# Pressure and the mean nearest-neighbour distance of Ti2AlMoC2 (P6_3mc)

The aim was to find the pressure at which the mean nearest-neighbour distance of Ti2AlMoC2 (P6_3mc) reached 2.2057 Å, within 0.0010 Å. Each run was a PBE calculation in VASP 6.6.1. Only 0, 2.5, 5 and 7.5 GPa were available as settings for the runs.

At 0 GPa, the first result was 2.2211 Å.

At this point the result was too high. It is known that pressure usually brings the atoms closer together, so the search moved to 5 GPa. This gave 2.2064 Å.

This met the target within the tolerance. In all, two runs were made.